Setting the density of AlGa5P2N4 (P3m1) by adjustment of biaxial strain in the (0001) plane

The objective is a density of 5.270 g/cm³ for AlGa5P2N4 (P3m1), to within 0.020 g/cm³, by adjusting the biaxial strain in the (0001) plane. Each run is a PET-MAD-S 1.6 calculation in UPET. Only the following settings can be evaluated: -4.5, -3, -1.5 and 0 %.

A first calculation at -1.5 % yields 5.042 g/cm³. At this stage the result is too low. It is known that stretching a crystal usually lowers its density. The search therefore moves to -4.5 %, where the value is 5.265 g/cm³. The result is close enough to the target, and the search stops after two runs.